The question addressed was at what strain along [1-100] under uniaxial stress the uniaxial stress of SiGe (P3m1) would be -1.314 GPa, with a tolerance of 0.100 GPa. It was answered by a series of PET-OMat-S+D3(BJ) calculations in UPET 0.3.1. Only the settings -1, -0.5, +0.5 and +1 % were accessible to the calculations.

The first run, at -0.5 %, gave -0.646 GPa. The current value was too high, and because more stretching needs more tensile stress, the search turned to the side this implied. At -1 % the result was -1.330 GPa. The value was within the tolerance, so the search concluded after two runs. Interpolated between the runs, a value of exactly -1.314 GPa corresponded to about -0.988 %.